Calculations with SevenNet-0 in SevenNet serve to determine the share of Sn replaced by Zr at which KLaSn2O6 (P4/mmm) reaches a lattice parameter c of 8.31 Å, within 0.01 Å. Calculations can be carried out only at the following settings: 0, 25, 50, 75 and 100 %.

Starting at 100 %, the result is 8.41 Å. With the first run at the end of the available range and its result too high, all remaining candidates lie on one side. 75 % is tried next and gives 8.36 Å. The last two runs, joined by a straight line, put the target near 50 %. 50 % is the closest available setting and gives 8.31 Å. Here the result falls within the tolerance, which concludes the search.